Calculations with PET-MAD-S 1.6, performed in UPET 0.3.1, are used to find the biaxial strain in the (010) plane at which Hf2GeSnO8 (Cmmm) has a mean nearest-neighbour distance of 1.9442 Å, allowing a deviation of 0.0020 Å. Calculations are available only at the settings -1.5, -0.75, 0, +0.75 and +1.5 %.

A first calculation at 0 % gives a value of 1.9700 Å. It is established that stretching a crystal usually moves its atoms apart. Since the value so far is too high, the search moved to -0.75 %, where the calculation gave 1.9572 Å. A straight line fitted to the previous two runs crosses the target at about -1.51 %. The next calculation uses the closest available setting, -1.5 %, and yields 1.9444 Å. This meets the target of 1.9442 Å within the tolerance, and the search concludes after three runs.